**Finding the shear strain between [001] and [110] that gives C (diamond) a chosen minimum direct gap**

The question here is at which shear strain between [001] and [110] the minimum direct gap of C (diamond) reaches 5.7 eV, within 0.1 eV. We answer it with GFN1-xTB calculations in tblite. The list of possible settings is short: 0, +1.12, +2.25 and +3.38 %. Nothing outside that list can be run.

At 0 %, our first calculation comes out at 6.0 eV.

Starting at the edge of the available settings gave a value above what we want. Nothing lies past that edge, so the search can only continue inward, with +1.12 %. That run gives 5.9 eV.

Putting a straight line through the last two results puts the target at roughly +3.4 %. The closest setting is +3.38 %, and there we get 5.5 eV.

The linear estimate from the last two runs is about +2.2 %. We take +2.25 %, the nearest setting we have, which gives 5.7 eV.

This is close enough to 5.7 eV, and we can stop after four runs.